Which biaxial strain in the (010) plane gives TiVN2 (Pmm2) a volume per atom of 8.850 Å³, within 0.020 Å³? Runs with PBEsol in GPAW 26.7.0 settle it. Runs are possible only at the following settings: -1, 0, +1 and +2 %.

Starting at 0 % gives 8.992 Å³. The value so far is too high. Since stretching a crystal usually gives it more volume, the next setting is -1 %. It gives 8.864 Å³. This is within the tolerance of the target, so the search ends.